The aim was to find the strain along the line at right angles to a shortest lattice vector under uniaxial stress at which the mean nearest-neighbour distance of InSe (single layer) reached 2.6846 Å, within 0.0006 Å. This was done with PBE calculations in VASP 6.6.1. Runs could be performed only at -1.6, -0.8, 0, +0.8 and +1.6 %.

At +0.8 %, the first run gave 2.6831 Å.

At this stage the result was too low. It is known that stretching a crystal usually moves its atoms apart, so the search moved to +1.6 %. There the value was 2.6845 Å. The search was therefore finished, having reached 2.6846 Å within the tolerance.